Target: density of Si2SnO6 (C222) equal to 3.00 g/cm³ ± 0.01 g/cm³, varying the biaxial strain in the (001) plane. Method: rigid-ion Morse, run in LAMMPS. The set of permitted settings is restricted to -2.4, -1.2, 0, +1.2 and +2.4 %.

Run 1: at 0 %, result 2.97 g/cm³. The current result is too low, and stretching a crystal usually lowers its density. The search therefore moves to −1.2 %. Result: 3.00 g/cm³. The deviation from 3.00 g/cm³ is within the tolerance. The search is complete after two runs.